Target: a net spin moment per atom of 1.06 μB, within 0.04 μB. Candidates: 10 crystals that contain iron. Method: revPBE in SIESTA, one candidate per run. Before these calculations, all structures had been relaxed with PBEsol. Each candidate has a density of states near the Fermi level from earlier calculations. These are listed below.

| candidate | DOS within 0.2 eV of the Fermi level (states/eV per atom) |
|---|---|
| Fe3CoNiPt (P4mm) | 0.88 |
| FePd3 (Cu3Au type) | 0.77 |
| Fe3Pt (P4/mmm) | 0.81 |
| Mn2Fe5Pt (Amm2) | 1.06 |
| Fe5Ni2Pt3 (P4/mmm) | 0.70 |
| FePd (WC type) | 0.91 |
| FeCoNi (I4mm) | 1.07 |
| Fe2NiSi (F-43m) | 0.84 |
| FeRu2Sn (Heusler) | 0.53 |
| FeSbTeC (Pmn2_1) | 0.67 |

Among crystals that contain iron, a higher density of states near the Fermi level has mostly gone with a larger net spin moment per atom in earlier results. The search uses this as a guide.

The calculation for FeCoNi comes first and yields 1.63 μB. This is too high, so the next candidate has a lower density of states near the Fermi level: FePd, with 0.91 states/eV per atom. It gives 1.59 μB. The value is too high. The candidate FePd3 has a lower density of states near the Fermi level, 0.77 states/eV per atom, and its result is 1.07 μB. This crystal is the one sought, and the search stops after three runs.